# Finding the biaxial strain in the (001) plane that gives SiGeO4 (P2_1/c) a chosen effective hole mass

The task is to find the biaxial strain in the (001) plane at which SiGeO4 (P2_1/c) has an effective hole mass of 1.265 mₑ, within 0.004 mₑ, using PBEsol in GPAW. These calculations use structures previously relaxed with r2SCAN. Calculations are available only at 0, +0.75, +1.5 and +2.25 %.

At 0 %, the first run gives 1.242 mₑ.

Too low at the end of the range: the first run leaves only one side to search. Running +1.5 % next gives 1.294 mₑ.

A straight line through the last two runs reaches the target at about +0.66 %. The nearest available setting, +0.75 %, gives 1.266 mₑ.

The result is within the tolerance, and no further run is needed.

Below, each run appears in the order in which it was made.

| strain (%) | hole mass (mₑ) |
|---|---|
| 0 | 1.242 |
| 1.5 | 1.294 |
| 0.75 | 1.266 |